### A wanted band gap among crystals of space group Pmn2_1

Which of 12 crystals of space group Pmn2_1 has a band gap of 1.829 eV, within 0.200 eV? Candidates are calculated one by one with optB86b-vdW in VASP. Geometries were taken from r2SCAN relaxations done before these calculations. Each candidate comes with a known mean atomic mass, as follows:

```json
[
  {"candidate": "NiPdSi2", "mean atomic mass (u)": 55},
  {"candidate": "YHO2", "mean atomic mass (u)": 30},
  {"candidate": "CoNiSi2", "mean atomic mass (u)": 43},
  {"candidate": "PdPtSiGe", "mean atomic mass (u)": 101},
  {"candidate": "GaHO2", "mean atomic mass (u)": 26},
  {"candidate": "LuHO2", "mean atomic mass (u)": 52},
  {"candidate": "ZrNiSi2", "mean atomic mass (u)": 52},
  {"candidate": "CsRbPb2Br6", "mean atomic mass (u)": 111},
  {"candidate": "HfNiSi2", "mean atomic mass (u)": 73},
  {"candidate": "NiPdGe2", "mean atomic mass (u)": 78},
  {"candidate": "AlHO2", "mean atomic mass (u)": 15},
  {"candidate": "Si3Ge", "mean atomic mass (u)": 39}
]
```

Among crystals of space group Pmn2_1, those with a higher mean atomic mass mostly have a smaller band gap, according to earlier results. The choice follows that.

1. A first run on NiPdGe2 returns a band gap of 0.000 eV.
2. The last result is below the target, so the search moves to a lower mean atomic mass. NiPdSi2, with 55 u, gives 0.000 eV.
3. Below target, so YHO2 is chosen for its lower mean atomic mass of 30 u. It yields 4.859 eV.
4. The last two points suggest, on a straight line, a mean atomic mass of about 46 u. With 43 u, CoNiSi2 is the closest remaining choice, giving 0.000 eV.
5. A straight line through the last two results puts the target at a mean atomic mass of about 38 u. Closest among those left is Si3Ge (39 u), which gives 0.410 eV.

In total, five runs were made. Following the rule that guided the search, the results point to a mean atomic mass between 30 u and 39 u. No untried candidate has a mean atomic mass there. The closest one was Si3Ge, at 0.410 eV. This ends the search without a match.